Goal: find the pressure at which Al4SnC2 (R3m) has a lattice parameter a of 3.1873 Å, within 0.0030 Å. We use LDA calculations in SIESTA. Values are available at 0, 2, 4 and 8 GPa. Other settings have no entries.

At 0 GPa, the first run gives 3.2242 Å. The current value is too high. The next setting is 4 GPa, because pressure usually shortens the lattice parameters. The result is 3.1882 Å. The result is within the tolerance, so no further run is needed.